## Matching a wanted band gap across crystals of space group I-4m2

Among 10 crystals of space group I-4m2, the aim is to find a crystal with a band gap of 1.79 eV, within 0.07 eV. Each candidate is calculated in turn, using PBEsol in FLEUR. Structural relaxation was carried out earlier with r2SCAN, and the relaxed structures served as input for these calculations. The following table lists the known mean atomic mass of each candidate.

| candidate | mean atomic mass (u) |
|---|---|
| Zn3SeS2 | 57 |
| GeBi2Te2Se2 | 129 |
| Zr4CN2 | 58 |
| NbAlO4 | 31 |
| Hg5TeSe4 | 145 |
| NbGaO4 | 38 |
| Y2ScInN4 | 49 |
| MgAl2Ga | 37 |
| Al3As2N | 41 |
| Al2InAs2N | 55 |

For crystals of space group I-4m2, a higher mean atomic mass has mostly been found together with a smaller band gap in earlier results. The search uses this to decide which candidate to calculate next.

The search starts with Y2ScInN4, and the calculation gives 0.76 eV. With the last result too low, NbAlO4 is chosen next for its lower mean atomic mass of 31 u. Its calculation gives 1.74 eV. Since the result lies within the tolerance around the target of 1.79 eV, this crystal is the one sought, and the search is complete.